The aim is to find, among 11 crystals that contain niobium, a crystal whose formation energy is -1.255 eV/atom to within 0.050 eV/atom. Candidates were calculated one after another using r2SCAN in VASP.

The table below gives, for each candidate, the mean nearest-neighbour distance obtained in earlier calculations.

| candidate | structure | mean nearest-neighbour distance (Å) |
|---|---|---|
| Nb5Se4 | I4/m | 2.64 |
| Ta3NbN5 | Cm | 2.11 |
| TaNbSi2 | P4/mmm | 2.57 |
| Nb2FeCo3 | P6_3/mmc | 2.50 |
| TiNb2MoN4 | P3m1 | 2.18 |
| TiTa2NbC4 | I-4m2 | 2.21 |
| TaNb2VN4 | P3m1 | 2.18 |
| HfNbCN | P3m1 | 2.23 |
| LiNbSO | C2/m | 2.19 |
| NbAlCu2 | P4/mmm | 2.58 |
| NbIr6Mo | P-6m2 | 2.72 |

For crystals that contain niobium, earlier results indicate that the formation energy is mostly higher where the mean nearest-neighbour distance is larger. The choice of candidates follows this tendency.

The first candidate is TiTa2NbC4, whose formation energy comes out as -0.844 eV/atom.

The value lies above the target. Ta3NbN5, whose mean nearest-neighbour distance is smaller at 2.11 Å, is therefore calculated next and gives -1.294 eV/atom.

This crystal meets the target within the tolerance and is the one sought.